Using PBEsol in VASP 6.6.1, we search for the pressure at which the volume per atom of MgZn2O3 (P3m1) equals 11.51 Å³ within 0.05 Å³. At present, runs can be done only at 0, 4, 8, 12 and 16 GPa.

We start at 0 GPa and obtain 11.85 Å³. So far the result is too high, and pressure lowers the volume per atom. The search therefore moves to 8 GPa, giving 11.25 Å³. By a straight line through the last two points, the target lies near 4.5 GPa. At 4 GPa, the closest available, the result is 11.53 Å³. That lies within tolerance of the target of 11.51 Å³. The search ends after three runs.